A target volume per atom sought across crystals of space group P3m1 that contain phosphorus

The aim is to identify, among 16 crystals of space group P3m1 that contain phosphorus, a crystal whose volume per atom is 18.0 Å³ to within 0.5 Å³. Candidates are calculated one after another with r2SCAN using GPAW.

The following table gives the known mean atomic mass for all candidates.

```
candidate   mean atomic mass (u)
Al3SbP2                     44.1
Zn2PBr                      60.4
AlBPN                       20.7
In3SbP2                     88.0
GaBPN                       31.4
InBPN                       42.7
AlB2AsP2                    30.9
InBP2                       46.9
Al3In3P2N4                  45.3
MgSiP2                      28.6
B3PN2                       15.2
AlGa7P8                     47.7
Al3Ga3As5P                  58.0
AlB2P2N                     20.8
AlGa2SbP2                   58.4
Ga3AsP2                     57.7
```

For crystals of space group P3m1 that contain phosphorus, earlier results indicate that mean atomic mass and volume per atom mostly rise together. Candidates with a higher mean atomic mass are therefore expected to have a larger volume per atom. The first candidate is Al3In3P2N4, with a volume per atom of 16.1 Å³. Since the result is below target, AlGa7P8 is chosen for its higher mean atomic mass of 47.7 u. It gives 20.6 Å³. As the result exceeds the target, the next candidate should have a lower mean atomic mass. InBP2, with 46.9 u, yields 18.1 Å³. The search therefore ends with this crystal, having required three runs in total.